Using PBEsol in Quantum ESPRESSO, we look for the pressure at which the minimum direct gap of CaC2 (I4/mmm) comes to 1.83 eV, with a tolerance of 0.04 eV. We can only run the calculations at 0, 5, 10 and 15 GPa.

The search starts at 0 GPa, where the result is 2.14 eV. I start at one end of the range, and the result is too high. This leaves settings on one side only. With 5 GPa, the value becomes 1.93 eV. Since the last step brings us closer without reaching the target, we go on to 10 GPa, which gives 1.75 eV. Settings 5 GPa and 10 GPa sit next to each other, and their results enclose 1.83 eV. Neither one is close enough, so the search ends without a match. The nearest result comes from 10 GPa (1.75 eV). Interpolating linearly between them gives about 7.8 GPa.